At what strain along [0001] under uniaxial stress is the minimum optical phonon frequency of GaInO3 (R3c) 134 cm⁻¹, to within 1 cm⁻¹? We find out with r2SCAN calculations in the unnamed plane-wave code. Runs are possible only at 0, +1.5, +3 and +4.5 %.

Starting at 0 %, the calculation returns 139 cm⁻¹.

The first run uses the setting at one end of the range and gives a value that is too high. Only settings on one side remain, so +3 % comes next. It gives 134 cm⁻¹. That is within the tolerance. The search ends after two runs.